The task is to find which of 11 crystals that contain selenium has an elastic constant C11 of 74.01 GPa, to within 2.00 GPa. The elastic constant C11 is calculated for one candidate at a time with PW91 in SIESTA 5.4.2. The mean nearest-neighbour distance of each candidate is known from earlier calculations and is listed below.

\begin{tabular}{lrr}
\hline
candidate & structure & mean nearest-neighbour distance (Å) \\
\hline
MgSe & rock salt & 2.7693 \\
Cd2SeS & R3m & 2.5980 \\
Mg2SeS & R3m & 2.5162 \\
Hg2SeS & R3m & 2.6252 \\
Cd3TeSeS & P3m1 & 2.6563 \\
Mg3TeSeS & P3m1 & 2.5860 \\
PbSe & rock salt & 3.1238 \\
SnSe & rock salt & 3.0535 \\
Cd2SeS & P3m1 & 2.5902 \\
CaGa2Se4 & I-4 & 2.5260 \\
Cd2SeS & P4/mmm & 2.8174 \\
\hline
\end{tabular}

Among crystals that contain selenium, a larger mean nearest-neighbour distance has generally gone with a higher elastic constant C11 in earlier results, and the search is steered accordingly.

1. We began with Mg3TeSeS, which gives 68.25 GPa.
2. This is below the target, so a crystal with a larger mean nearest-neighbour distance was chosen next: Hg2SeS, whose mean nearest-neighbour distance is 2.6252 Å. It gives 73.09 GPa.

This is the crystal sought, and the search ends after two runs.